At which biaxial strain in the (0001) plane does the mean nearest-neighbour distance of Ti4MoN5 (R-3m) reach 2.142 Å, within 0.002 Å? Calculations with PBE in VASP answer this. Runs can only be done at -2, -1, 0, +1 and +2 %. Nothing in between is available.

The first run, at −2 %, gives 2.105 Å. So far the result is too low. It is known that stretching a crystal usually moves its atoms apart. This points to 0 % as the next setting, and it gives 2.122 Å. The linear estimate from the last two runs puts the target near +2.4 %. We run at +2 %, the closest setting, and obtain 2.141 Å. This meets the tolerance, which ends the search after three runs.